We want to find the isotropic strain at which the minimum direct gap of SiC (zinc blende) comes to 4.58 eV, to within 0.01 eV, using PBE calculations in the unnamed code. The calculations can be done at -3, -2.5, -2, -0.5, 0, +1.5 and +2.5 % and at no other settings.

Our first calculation was done at 0 %. It gives 4.53 eV. Too low, and with one run we do not know in which direction to change the setting. The second run, at +1.5 %, gives 4.48 eV.

Drawing a straight line through the last two results puts the target at roughly -1.50 %. The next run was therefore at -2 %, the nearest available setting, and gives 4.59 eV. That result falls inside the tolerance, and the search ends after three runs.